**Finding the share of Se replaced by S that gives CdSe (zinc blende) the right band gap**

Calculations with PBE in Quantum ESPRESSO are used to track down the share of Se replaced by S at which the band gap of CdSe (zinc blende) comes to 0.848 eV, allowing a margin of 0.030 eV. Runs are available at 0, 25, 50, 75 and 100 % and at no other settings.

The first run, at 100 %, gives 1.000 eV. The search began at the edge of the range, where the result turned out too high. That narrowed the options to settings on one side only, and the following run, with 75 %, gives 0.834 eV. This result is close enough to the target of 0.848 eV, and the search stops.